The aim is to find the pressure that brings the minimum optical phonon frequency of Li2S (antifluorite) to 456 cm⁻¹, within a tolerance of 10 cm⁻¹. The calculations are carried out with PET-OMAD-S in UPET. Only the settings 0, 5, 10, 15 and 20 GPa were available for the calculations.

The first run, at 0 GPa, gave 331 cm⁻¹.

Since the first run already sat at the end of the range and fell short of the target, the only settings left to test are on the opposite side. Setting 10 GPa was taken next and gave 457 cm⁻¹. This result falls within the accepted tolerance around the target of 456 cm⁻¹. No further setting was tested.